## Exercise: searching crystals that contain aluminium for a wanted minimum direct gap

This example searches among 9 crystals that contain aluminium. The goal is a minimum direct gap of 4.50 eV, within 0.10 eV. Each run calculates one candidate with r2SCAN in the unnamed code.

Start with what is known. Earlier calculations give the following shortest interatomic distances for the candidates.

<table>
<tr><th>candidate</th><th>shortest distance (Å)</th></tr>
<tr><td>CaAlSiH (P3m1)</td><td>1.733</td></tr>
<tr><td>AlN (wurtzite)</td><td>1.888</td></tr>
<tr><td>AlSb (zinc blende)</td><td>2.675</td></tr>
<tr><td>AlP (zinc blende)</td><td>2.372</td></tr>
<tr><td>LaAlO3 (cubic perovskite)</td><td>1.893</td></tr>
<tr><td>GaAlAs2 (R3m)</td><td>2.453</td></tr>
<tr><td>AlAs (zinc blende)</td><td>2.459</td></tr>
<tr><td>LaAlO3 (R-3c)</td><td>1.903</td></tr>
<tr><td>LiAlH4 (I4_1/a)</td><td>1.634</td></tr>
</table>

Earlier results for crystals that contain aluminium show that those with a larger shortest interatomic distance mostly have a smaller minimum direct gap. We use this to choose the next candidate.

Start with LaAlO3 (cubic perovskite). Its minimum direct gap is 4.14 eV. This is too low. So we pick a crystal with a smaller shortest interatomic distance: CaAlSiH, with 1.733 Å. It gives 1.45 eV. The value for CaAlSiH went away from the target. The shortest interatomic distance is clearly not the only factor. The search continues. We are too low. A crystal with a smaller shortest interatomic distance should help. LiAlH4 has 1.634 Å and gives 4.56 eV. This crystal is the one we were looking for.